What share of Cd replaced by Zn puts the transverse speed of sound of CdO (rock salt) at 2.877 km/s? Within 0.040 km/s is good enough. We try settings one by one with PBEsol in the unnamed code. The choices are 0, 25, 50, 75 and 100 %. Those are the only settings we can run.

We start at 100 %. That gives 3.151 km/s. Too high at the extreme setting. So we can drop that end and look only the other way. 50 % is next. The result is 2.673 km/s. A linear estimate from the last two runs says about 71 %. Closest available is 75 %. It gives 2.864 km/s. This one is within the tolerance. So we are finished. It took three runs.